Crystals that contain indium: locating a target formation energy

Calculations with LDA in GPAW, done one candidate at a time, are used to find which of 10 crystals that contain indium has a formation energy of −0.2892 eV/atom within 0.0400 eV/atom.

Earlier calculations give the volume per atom of each candidate, as listed below.

| candidate | volume per atom (Å³) |
|---|---|
| TiInCu2 (Heusler) | 14.1 |
| InTe (rock salt) | 28.1 |
| Y2InN3 (P-3m1) | 13.3 |
| Zn2In2S5 (P-3m1) | 18.5 |
| AlGaIn2N4 (P-42m) | 12.8 |
| AlGa2In2As5 (Cm) | 24.2 |
| In2CuAgPt4 (P4/mmm) | 15.3 |
| AlInCu2O4 (C2/m) | 11.4 |
| InCdS2Cl (P2/m) | 22.3 |
| GaInN2 (P3m1) | 13.2 |

For crystals that contain indium, earlier results show that the formation energy is mostly higher where the volume per atom is larger. This rule guides which candidate comes next.

1. The first candidate is AlGaIn2N4, with a formation energy of −0.6390 eV/atom.
2. With the result too low, In2CuAgPt4 is chosen for its larger volume per atom of 15.3 Å³. It returns −0.3523 eV/atom.
3. The value is below the target. A candidate with a larger volume per atom, Zn2In2S5 at 18.5 Å³, gives −0.6257 eV/atom.
4. Contrary to the rule of thumb, Zn2In2S5 lands further from the target. Other factors besides volume per atom play a part. Since the result falls short of the target, AlGa2In2As5 follows, its volume per atom being larger at 24.2 Å³. The result is −0.2935 eV/atom.

Here the crystal that was looked for is found, and no further candidates are needed.